### Matching a required maximum atomic spin moment within a set of films that contain nickel

Candidates: 13 films that contain nickel. Wanted: a maximum atomic spin moment of 3.12 μB, allowing 0.10 μB. Each is calculated in turn with PBE in SIESTA.

Earlier calculations already give the density of states near the Fermi level of every candidate. Listed below.

```
candidate        crystal structure                     film  DOS within 0.2 eV of the Fermi level (states/eV per atom)
Ni2PdPt(110)                  Pmmm                    6.5 Å                                                      1.682
Hf2CoNiSi2(110)                  –   8 Å, Ni at the surface                                                      0.794
Mn2Fe3Ni5(101)                   –  10 Å, Mn at the surface                                                      0.751
MnGaNi2(100)                I4/mmm                    3.8 Å                                                      0.601
FeNi2Pt(110)                  Pmmm                    4.2 Å                                                      1.036
Fe4CoNi2(0001)                R-3m                   11.5 Å                                                      0.922
FeCo2Ni2(110)               I4/mmm                    7.0 Å                                                      1.225
CrNiTeSe(11-20)                  –   8 Å, Se at the surface                                                      0.724
CoNi(111)                        –   8 Å, Ni at the surface                                                      1.406
Co2Ni2Cu(001)                    –  12 Å, Co at the surface                                                      1.155
Co3NiCu(010)                  Imm2                    3.5 Å                                                      1.345
Ni5Pd(100)                    C2/m                    6.2 Å                                                      1.961
FeNi2(001)                  I4/mmm                   21.2 Å                                                      0.851
```

Earlier results for films that contain nickel show that those with a higher density of states near the Fermi level mostly have a smaller maximum atomic spin moment. Used this to choose the next candidate.

The first crystal calculated is MnGaNi2(100), giving 4.07 μB. Going to a higher density of states near the Fermi level because the value is too high: Fe4CoNi2(0001), density of states near the Fermi level 0.922 states/eV per atom, result 3.13 μB. This is the crystal sought (target 3.12 μB). Search stopped after two runs.